## Required pressure for a given lattice parameter b of Hf2SiC (Pmmn)

This memo records a search for the pressure at which Hf2SiC (Pmmn) reaches a lattice parameter b of 5.033 Å, give or take 0.007 Å. All runs use PET-OMat-S in UPET 0.3.1. Runs are available only at 0, 3, 6 and 12 GPa.

Starting point: 0 GPa, with a result of 5.104 Å.

Status: the value is too high. From physics, pressure usually shortens the lattice parameters. I therefore ran 6 GPa next, which returned 5.034 Å.

That is within tolerance, so I stopped there.